### Tuning the density of Ga3As2P (P3m1) by pressure

Exercise: at which pressure does the density of Ga3As2P (P3m1) reach 4.89 g/cm³, within 0.02 g/cm³? Calculations with PBE in VASP answer this. The search is restricted to 0, 2, 4 and 6 GPa, since no other settings can be run.

We begin at 0 GPa and obtain 4.75 g/cm³.

The value is too low. We know that pressure raises the density, so 2 GPa is the setting to try, and it yields 4.89 g/cm³. This matches 4.89 g/cm³ within the tolerance, which ends the search.